**A target band gap among crystals of space group Cm**

Among 10 crystals of space group Cm, one with a band gap of 4.936 eV, within 0.200 eV, is wanted. Calculations with HSE06 in VASP treat one candidate at a time. The calculations start from structures relaxed with another method, r2SCAN. We know the mean atomic mass of all candidates beforehand. It is given in the table.

| candidate | mean atomic mass (u) |
|---|---|
| Sc3AlB2N6 | 22.29 |
| HfSi2SnO8 | 40.11 |
| Zn2AlAgSeS3 | 55.10 |
| ScAlO3 | 23.99 |
| Al4In2P5N | 42.20 |
| AlIn3Sb4 | 107.31 |
| Al2GaSb2P | 66.36 |
| ZrHf4Ti3O4 | 84.40 |
| Hg3SeS2 | 124.14 |
| Al3SbAsP | 51.43 |

Among crystals of space group Cm, a higher mean atomic mass has in earlier results mostly gone together with a smaller band gap. The search draws on this tendency.

We begin with AlIn3Sb4, which gives 0.745 eV.

The next candidate, ScAlO3, has a lower mean atomic mass of 23.99 u, since the last result was too low. It gives 4.911 eV.

With 4.911 eV, ScAlO3 lies within the tolerance. The search ends after two runs.